Finding a crystal with a chosen density among crystals of space group P-6m2 that contain nitrogen

Which of 11 crystals of space group P-6m2 that contain nitrogen has a density of 4.43 g/cm³, within 0.09 g/cm³? We calculate the density one candidate at a time with PBE+D3(BJ) in the unnamed code. The following table collects the mean atomic mass, which is known in advance for all candidates.

| candidate | mean atomic mass (u) |
|---|---|
| ScB5N6 | 15 |
| Al2GaBN4 | 24 |
| AlB5N6 | 14 |
| AlBN2 | 16 |
| AlBAsN | 32 |
| TaMoN2Cl2 | 63 |
| InB5N6 | 21 |
| AlB2N3 | 15 |
| ZnSiN2 | 30 |
| B5SbN6 | 22 |
| GaBAsN | 42 |

The choice of candidates was guided by earlier results for crystals of space group P-6m2 that contain nitrogen, in which a higher mean atomic mass mostly came with a higher density.

The first candidate is AlBN2, whose density comes out as 2.24 g/cm³.

This is too low, so a crystal with a higher mean atomic mass comes next: AlBAsN, whose mean atomic mass is 32 u. It gives 3.53 g/cm³.

A linear estimate from the last two results places the target near a mean atomic mass of 43 u, so we take GaBAsN, the closest remaining candidate at 42 u, which yields 4.46 g/cm³.

Its value matches the target of 4.43 g/cm³ within the tolerance, so this crystal is the one the search was looking for.